I now ask what strain along [010] under uniaxial stress brings the uniaxial stress of W4Se5S3 (Cm) to 1.26 GPa, allowing a tolerance of 0.30 GPa. To find out, I carried out a series of rev-vdW-DF2 calculations in VASP 6.6.1. Calculations are available only at the following settings: -1.5, -0.75, +0.75 and +1.5 %.

A first calculation at −0.75 % yields −1.53 GPa.
It is known that more stretching needs more tensile stress. With the current value too low, this points me towards +0.75 %, where the result is 1.44 GPa.
With this result inside the tolerance, no further runs are needed. The search took two runs.
By interpolation, the setting that gives exactly 1.26 GPa lies near +0.659 %.